TaP (I4_1md): the strain along [110] under uniaxial stress that gives a volume per atom of 15.63 Å³ within 0.01 Å³ is sought. Each run uses OFR2 in VASP. The available settings are -0.8, 0, +0.8 and +1.6 %, and no others can be run.

Run 1: -0.8 %, result 15.57 Å³. As stretching a crystal usually gives it more volume, a value that is too low calls for a step toward 0 %. That run gives 15.63 Å³. That meets the target of 15.63 Å³ within tolerance. Search closed after two runs.